Finding the pressure that gives TaSbO5 (I4mm) the wanted mean nearest-neighbour distance

This search looks for the pressure that brings the mean nearest-neighbour distance of TaSbO5 (I4mm) to 1.8335 Å, within 0.0040 Å, using PBE in GPAW 26.7.0. The settings open to us are limited to 0, 5, 10 and 20 GPa.

A first calculation at 0 GPa yields 1.9082 Å. Next run: 10 GPa, chosen because the value is too high and pressure usually brings the atoms closer together. It gives 1.8645 Å. By a straight line through the last two points, the target lies at about 17.1 GPa. The run at 20 GPa, the closest setting available, gives 1.8332 Å. This is within the tolerance, so the search ends.